We look for a surface energy of 1.08 J/m², within 0.02 J/m², among 15 films with (11-20) faces that contain silver. Each candidate is calculated separately. The method is EAM, the program LAMMPS.

The mean nearest-neighbour distance of every candidate is known from earlier calculations. Here they are.

| candidate | crystal structure | film | mean nearest-neighbour distance (Å) |
|---|---|---|---|
| Ag(11-20) | hcp | 7.3 Å | 2.8282 |
| AgAu2Pd(11-20) | P-6m2 | 4.3 Å | 2.6701 |
| NiAg(11-20) | WC type | 8.1 Å | 2.5412 |
| Al3Cu3Ag(11-20) | R3m | 6.9 Å | 2.6136 |
| AlCoAg(11-20) | P3m1 | 7.0 Å | 2.5657 |
| CoCu2Ag(11-20) | P3m1 | 3.9 Å | 2.5050 |
| CuAg(11-20) | P3m1 | 8.2 Å | 2.5539 |
| CoAg(11-20) | WC type | 9.5 Å | 2.5398 |
| Al2CuAg(11-20) | R3m | 7.2 Å | 2.6606 |
| Al4Ag3(11-20) | R3m | 7.3 Å | 2.7809 |
| Cu2Ag(11-20) | P-3m1 | 4.0 Å | 2.5325 |
| AlAg(11-20) | WC type | 7.4 Å | 2.7567 |
| Al3CuAg(11-20) | P3m1 | 4.3 Å | 2.6075 |
| CoCuAg(11-20) | P3m1 | 6.6 Å | 2.5108 |
| Cu4Ag3Pt(11-20) | R3m | 5.4 Å | 2.5691 |

Earlier results hold a useful hint for films with (11-20) faces that contain silver. Those with a larger mean nearest-neighbour distance tend to have a lower surface energy. So the mean nearest-neighbour distance guides the search. We begin with CoCu2Ag(11-20) and obtain 1.55 J/m². This lies above the target. So we move to a larger mean nearest-neighbour distance. AlAg(11-20) has 2.7567 Å and gives 1.12 J/m². The straight line through the last two results reaches the target at a mean nearest-neighbour distance of about 2.7801 Å, and Al4Ag3(11-20) (2.7809 Å) is closest among those left. It gives 1.09 J/m². This crystal meets the target of 1.08 J/m². The search ends after three runs.